Finding a crystal with a given volume per atom among crystals that contain gallium

Calculations with CHGNet 0.3.0+D3(BJ) in the chgnet package were used to find, among 12 crystals that contain gallium, one whose volume per atom is 21.6 Å³, within 0.6 Å³. One candidate was calculated at a time.

Known values of the mean atomic mass for all candidates are listed below.

```
candidate    structure  mean atomic mass (u)
Ga3InSb2As2         Pm                 89.67
AlGa6InP8           Pm                 50.50
Ga2TeSe            R3m                 86.50
Y2GaN3            P3m1                 48.26
Al4GaAs5          Imm2                 55.23
Ga2Se3          P6_122                 75.27
Ga3AlN4          Pm-3m                 36.52
Ga2AsP          Pmn2_1                 61.34
Ga3AsP2           P3m1                 57.67
ScGa2N3         P6_3mc                 37.74
YGaSe3            P3m1                 79.11
AlGa2N3           P3m1                 34.74
```

Earlier results for crystals that contain gallium show that those with a higher mean atomic mass mostly have a larger volume per atom, and this was used to guide the choice of candidates. A value of 20.9 Å³ was obtained for Ga3AsP2, the first candidate. Too low a result was obtained, and the next candidate, Ga2AsP, was picked for its higher mean atomic mass of 61.34 u. Its result is 21.2 Å³. This agrees with the target of 21.6 Å³ within the tolerance, and the search was concluded with this crystal. In total, two runs were made.